At which biaxial strain in the (0001) plane does the minimum direct gap of GaAlN2 (P3m1) reach 3.027 eV, to within 0.007 eV? We answer this with LDA calculations in GPAW. Before these calculations, all structures had been relaxed with PBEsol. Runs are possible only at the following settings: -1, -0.5, 0, +0.5 and +1 %.

At +0.5 %, the first result is 2.946 eV. We are below the target and cannot yet tell which way to move, so we run at -0.5 %. The result is 3.002 eV. A straight line through the last two runs reaches the target at about -0.95 %. The nearest available setting is -1 %, which gives 3.024 eV. The result lies within the tolerance, and the search is done after three runs.

For reference, here are all the runs in the order they were carried out.

```
strain (%)	minimum direct gap (eV)
0.5	2.946
-0.5	3.002
-1	3.024
```